The question for MoS2 (P6_3/mmc) is at which biaxial strain in the (0001) plane its minimum direct gap reaches 1.54 eV, within 0.02 eV. We answer it with LDA calculations in SIESTA. Keep in mind that the calculations can only be done at -1, 0, +1 and +2 %.

At -1 %, the first result is 1.88 eV.

Run one was already at the end of the range, and the value was too high. That leaves one direction to go, so the next run used 0 %. Result: 1.76 eV.

A linear estimate from the last two points puts the target near +1.8 %, so we run the closest setting, +2 %, and get 1.54 eV.

That is inside the tolerance, so the search stops here after three runs.